Which of 9 crystals of space group P3m1 has an effective hole mass of 0.350 mₑ, within 0.008 mₑ? We calculate the effective hole mass with r2SCAN+D3(BJ) in GPAW 26.7.0, one candidate at a time. The crystal structures come from an earlier relaxation with PBE.

Earlier calculations provide the following values of the band gap for the candidates.

```
candidate   band gap (eV)
Al3As2P               1.7
GaInP2                1.0
Al2AsP                2.0
GaAlSb2               0.6
Al3SbAs2              1.0
Ga2AsP                1.1
Zn2CdHgS4             1.1
GaAlP2                1.9
Al4GaInSb6            0.5
```

Earlier results for crystals of space group P3m1 guide the search. In these crystals, the effective hole mass is mostly larger when the band gap is larger.

For Ga2AsP, the first candidate, the calculated effective hole mass is 0.189 mₑ.

This is too low, so the next candidate has a larger band gap: Al2AsP, with 2.0 eV. It gives 0.366 mₑ.

A linear estimate gives a band gap of about 1.9 eV. GaAlP2 comes nearest among the remaining candidates, with 1.9 eV, and its result is 0.333 mₑ.

The results collected so far and the rule behind the search point to a band gap between 1.9 eV and 2.0 eV. The untried candidates do not reach into this window, so the search closes without a find. Of the crystals computed, Al2AsP comes closest, with 0.366 mₑ.